### Screening crystals that contain selenium by volume per atom

Among 10 crystals that contain selenium, the search looks for a volume per atom of 33.84 Å³, within 0.40 Å³. Each candidate receives its own calculation with r2SCAN+rVV10+SOC in the unnamed code.

For every candidate, the mean atomic mass is already known and appears in the table.

| candidate | structure | mean atomic mass (u) |
|---|---|---|
| InSe | P6_3/mmc | 96.9 |
| ZnSnSe2 | P-6m2 | 85.5 |
| PbSe | zinc blende | 143.1 |
| WSeS | P-6m2 | 98.3 |
| Zn3Te2Se | I-4m2 | 88.4 |
| HgPbSe2 | P-4m2 | 141.4 |
| HgSe | zinc blende | 139.8 |
| HgPb3Se4 | P-43m | 142.3 |
| PbSe | Cmcm | 143.1 |
| Ga3InSe4 | P3m1 | 80.0 |

Earlier results for crystals that contain selenium show that those with a higher mean atomic mass mostly have a larger volume per atom. This guides the choice of candidates.

1. The first result, for HgSe, is 28.70 Å³.
2. The result falls short of the target. The search moves to a higher mean atomic mass and takes PbSe (zinc blende) (143.1 u), which gives 39.31 Å³.
3. The value is too high, so HgPbSe2, with a lower mean atomic mass of 141.4 u, comes next and gives 33.64 Å³.

This matches the target of 33.84 Å³, and the search ends after three runs.